Searching crystals that contain indium for a wanted elastic constant C13

Which of these 11 crystals that contain indium has an elastic constant C13 of 54 GPa, within 2 GPa? I calculated the elastic constant C13 one candidate at a time with PET-OMAD-S in UPET. From earlier calculations, the mean nearest-neighbour distance of each candidate is already known:

```
candidate           mean nearest-neighbour distance (Å)
Al2InP2N (P3m1)                                  2.1665
AlIn2AsP2 (P3m1)                                 2.4730
GaIn4SbAs4 (I-4m2)                               2.6147
Sc3GaIn4N8 (P3m1)                                2.0824
InAu (NiAs type)                                 2.7928
Sr2VInO6 (P4/mmm)                                2.0892
Y3Sc2InN6 (P3m1)                                 2.3342
In2BiAs (I-42d)                                  2.7154
Ga2InSbAs2 (I-4m2)                               2.5396
In2CuAsS2 (I-4m2)                                2.4275
AlIn2As2P (I-4m2)                                2.5112
```

Past results on crystals that contain indium point one way. A larger mean nearest-neighbour distance usually comes with a lower elastic constant C13, and that helps decide what to try. Candidate 1 is Ga2InSbAs2, with an elastic constant C13 of 42 GPa. That's too low, so next is a crystal with a smaller mean nearest-neighbour distance: In2CuAsS2, at 2.4275 Å. It gives 54 GPa. This crystal fits the target of 54 GPa. The search ends here.